## The minimum direct gap of crystals that contain indium and the search for a match

Among 12 crystals that contain indium, we look for one with a minimum direct gap of 1.340 eV, within 0.050 eV. The minimum direct gap is calculated for one candidate at a time with RPBE in ABINIT 10.8.3. These calculations start from structures that had already been relaxed, using PBEsol rather than the method applied here.

The mean atomic mass needs no new calculation, since it is known for every candidate. Here it is.

| candidate | mean atomic mass (u) |
|---|---|
| Ga3InN4 (P3m1) | 48 |
| ZnAlInO4 (R3m) | 39 |
| InGaZnO4 (R3m) | 45 |
| InP (wurtzite) | 73 |
| Ga2InP3 (I-4m2) | 58 |
| Y2Sc3InN6 (P3m1) | 43 |
| ScZnInO4 (R3m) | 41 |
| Ga2InAs3 (I-4m2) | 80 |
| GaInP2 (P-4m2) | 62 |
| InAlN2 (R3m) | 42 |
| Al3InN4 (P3m1) | 31 |
| Sc3InN4 (P-6m2) | 38 |

The choice of candidates is guided by what earlier results show for crystals that contain indium: a higher mean atomic mass usually comes with a smaller minimum direct gap. For GaInP2, tried first, the minimum direct gap is 1.106 eV. Too low, so we move to a lower mean atomic mass. The choice is Ga2InP3, whose mean atomic mass is 58 u, and its result is 1.367 eV. This is close enough to the target of 1.340 eV, so this crystal is the one the search was looking for, found after two runs.